Goal: the pressure at which the shortest interatomic distance of Cu2O (Pn-3m) reaches 1.828 Å, within 0.002 Å. Calculations with r2SCAN in the unnamed plane-wave code answer this. Runs are possible only at -2, 0, 0.9, 2.1, 4.5, 9, 15, 22.5 and 30 GPa.

Starting at 0 GPa gives 1.838 Å. So far the result is too high, and pressure usually brings the atoms closer together. The search therefore moves to 0.9 GPa, giving 1.834 Å. A straight line through the last two runs reaches the target at about 2.25 GPa. The nearest available setting, 2.1 GPa, gives 1.829 Å. This is within tolerance of the target, so the search ends.